Which pressure gives BP (wurtzite) a lattice parameter a of 3.13 Å, to within 0.01 Å? This is determined by calculations with PBEsol in Quantum ESPRESSO. Calculations are limited to 0, 2, 4 and 8 GPa.

Run 1, at 0 GPa: 3.18 Å. The result so far is too high, and pressure usually shortens the lattice parameters. This points to 2 GPa. Result: 3.17 Å. The last two results, joined by a straight line, reach the target at about 10.0 GPa. At 8 GPa, the nearest available setting, the result is 3.13 Å. This is within the tolerance, and the search ends after three runs.